# WP2 (C2/m): finding the strain along [010] under uniaxial stress that gives the wanted transverse strain

Target: a transverse strain of 0.170 % for WP2 (C2/m), within 0.030 %. To get there, the strain along [010] under uniaxial stress is changed and each run is calculated in GPAW 26.7.0 with PBEsol. We can set up runs at -1.6, -0.8, +0.8 and +1.6 % and at no other setting.

Beginning with -1.6 %, the value comes out at 0.308 %. Current value too high. As a crystal that is stretched in one direction usually shrinks across it, +0.8 % is the setting to try now. It gives -0.131 %. Straight-line estimate: -0.85 %. The run at -0.8 %, nearest to it, yields 0.155 %. This meets the target of 0.170 %. Search ends.